This search looks for the biaxial strain in the (0001) plane at which Ta8NiC4S8 (R-3m) has a mean nearest-neighbour distance of 2.3120 Å, within 0.0010 Å. Each run uses PET-OMat-S in UPET. Runs are available only at -0.5, 0, +0.5 and +1 %.

At 0 %, the first run gives 2.3098 Å. So far the result is too low. Because stretching a crystal usually moves its atoms apart, the search moved to +0.5 %. That run gave 2.3149 Å. No setting meets the target of 2.3120 Å. The two neighbouring settings 0 % and +0.5 % give results on either side of it. Both miss the tolerance. The best available setting is 0 %, which gives 2.3098 Å. Linear interpolation puts the target near +0.22 %.